### Finding the share of Ta replaced by Nb that gives TaGe2 (P6_222) a target volume per atom

Using PET-MAD-S 1.6 in UPET 0.3.1, we looked for the share of Ta replaced by Nb at which the volume per atom of TaGe2 (P6_222) equals 16.139 Å³ to within 0.010 Å³. The settings open to us are 0, 33.3, 66.7 and 100 %, and no runs are possible in between.

At 33.3 %, the first calculation yields 15.999 Å³. The value is too low, and one run cannot show which direction helps, so we add a run at 66.7 %, giving 16.069 Å³.

The value changed the right way but fell short, so we push on to 100 %, which yields 16.136 Å³. This lies within the tolerance of the target, so the search ends here, after three runs.